### Determination of the biaxial strain in the (11-20) plane required for a target strain normal to the plane in GaInN2 (P3m1)

For GaInN2 (P3m1), the biaxial strain in the (11-20) plane required to bring the strain normal to the plane to 2.8 %, within 0.2 %, was established by a series of PET-OMAD-S calculations with UPET 0.3.1. No runs are possible at settings other than -3, -1.5, +1.5 and +3 %.

A value of 1.3 % resulted from the initial run at −1.5 %. The value obtained so far was too low. Since a crystal that is stretched in a plane usually gets thinner across it, the search moved to −3 %, which gave 2.9 %.

Agreement within the tolerance was thereby reached after two runs, and the search was ended. Interpolation between the runs places a value of exactly 2.8 % at about −2.91 %.